This entry looks for the pressure at which Sc2AlIn3N6 (Pmm2) has a lattice parameter a of 3.1499 Å, within 0.0020 Å. The runs use PET-MAD-S 1.6 in UPET 0.3.1. No setting other than 0, 2, 4 and 8 GPa is open for a run.

Starting at 0 GPa gives a value of 3.1705 Å. The value so far is too high. It is known that pressure usually shortens the lattice parameters. The next setting is therefore 2 GPa. It gives 3.1606 Å. A straight line through the last two runs reaches the target at about 4.2 GPa. The nearest available setting is 4 GPa. It gives 3.1511 Å. The search ends here, after three runs. The result is within the tolerance.